This entry determines, by LDA calculations in CP2K 2026.2, the biaxial strain in the (0001) plane at which CdH2O2 (P-3m1) attains a band gap of 1.52 eV within 0.01 eV. Calculations can be done at -1, -0.5, 0, +0.5 and +1 % and at no other settings.

The run at 0 % comes first and gives 1.47 eV. Too low. To find the direction I need a second point, and at +1 % I obtain 1.42 eV. Drawing a straight line through the two latest results, I expect the target at roughly -1.00 %. The nearest setting I can use is -1 %. It gives 1.52 eV. The result falls inside the tolerance, and I stop the search at this point.